This section searches 11 crystals of space group P-3m1 for one with an elastic constant C11 of 332 GPa. A deviation of 10 GPa is allowed. Each candidate is calculated separately with PET-OMat-S in UPET 0.3.1.

Earlier calculations give the volume per atom for every candidate. We collect them in the following table.

| candidate | volume per atom (Å³) |
|---|---|
| VCr5C4 | 9.8 |
| AlSb2P3 | 20.3 |
| Nb2InAsS4 | 20.5 |
| Hf4BS2N | 15.2 |
| TlIr2Si2 | 17.4 |
| SrMg2Bi2 | 32.9 |
| Ti4V2CN | 13.1 |
| Al6Co2NiIr3 | 12.9 |
| TaRuN2 | 10.4 |
| NiAgSn2 | 20.4 |
| W3Mo5N8 | 10.2 |

The choice of candidate follows earlier results. For crystals of space group P-3m1, the elastic constant C11 mostly falls as the volume per atom rises.

The search begins with Hf4BS2N. Its elastic constant C11 is 271 GPa. Since the value is too low, the search moves to a smaller volume per atom. The next candidate is Al6Co2NiIr3, with 12.9 Å³. It gives 313 GPa. This is too low. The next choice is TaRuN2, which has a smaller volume per atom of 10.4 Å³. Its result is 350 GPa. After three runs, no matching crystal was found. The search rule and the earlier results set the expected volume per atom between 10.4 Å³ and 12.9 Å³. However, no untried candidate has a volume per atom in this interval. The nearest result belongs to TaRuN2, with a value of 350 GPa.